Target: electron affinity = 3.63 eV ± 0.10 eV. Candidates: 9 films that contain aluminium. Method: r2SCAN in VASP, one candidate per run. Values of band gap for the candidates, from earlier calculations:

| candidate | crystal structure | film | band gap (eV) |
|---|---|---|---|
| AlGa2In2P5(11-20) | R3m | 6.0 Å | 0.856 |
| YAl2GaN4(010) | C2/m | 6.1 Å | 1.427 |
| InAlN2(100) | Pna2_1 | 8.6 Å | 1.340 |
| Y2ScAlO6(11-20) | P-6m2 | 5.3 Å | 3.440 |
| Al3SbPN(010) | Cm | 7.3 Å | 1.427 |
| Al5SbAs2P2(010) | Imm2 | 8.1 Å | 0.924 |
| Al3Ga2Sb4P(11-20) | R3m | 4.2 Å | 1.707 |
| AlP(110) | zinc blende | 5.8 Å | 0.693 |
| Al2SbAs(11-20) | R3m | 8.4 Å | 1.216 |

The choice is guided by earlier results for films that contain aluminium, in which a larger band gap was mostly accompanied by a smaller electron affinity.

Al3SbPN(010) is calculated first. Its electron affinity is 3.77 eV. Since the value lies above the target, Al3Ga2Sb4P(11-20) is chosen for its larger band gap of 1.707 eV. It yields 3.66 eV. This is the crystal sought. The search is complete after two runs.